**A search among crystals of three elements for a crystal with a given minimum direct gap**

Among 13 crystals of three elements, we seek one whose minimum direct gap equals 2.72 eV within 0.10 eV, evaluating the candidates one after another with r2SCAN+D3(BJ)-ATM+SOC in the unnamed plane-wave code.

Earlier calculations provide the volume per atom for every candidate, as summarised below.

```
candidate         structure  volume per atom (Å³)
MgHgTe2                 R3m                  33.9
LuVO4              I4_1/amd                  12.7
W3MoS8                P-6m2                  18.2
HgZnTe2                 R3m                  31.3
KAgO                 I4/mmm                  21.5
Zn5CdTe6               P31m                  29.2
NaTaO3     cubic perovskite                  12.2
KLiO                 I4/mmm                  19.3
KCuO                 I4/mmm                  19.2
LaCuO2                 R-3m                  18.0
GaTlS2                P-6m2                  24.6
MoTeS                P6_3mc                  21.4
LaAlO3     cubic perovskite                  10.8
```

Among crystals of three elements, a larger volume per atom has mostly gone with a smaller minimum direct gap in earlier results, which helped direct the search.

The first calculation, for MoTeS, yields 1.37 eV.

Since the result lies below the target, we turn to a crystal with a smaller volume per atom, namely LuVO4 (12.7 Å³), which yields 3.33 eV.

A straight line through the last two results puts the target at a volume per atom of about 15.4 Å³. Of the remaining candidates, LaCuO2 comes closest (18.0 Å³), and it gives 2.72 eV.

This is the crystal that was sought, and the search ends here.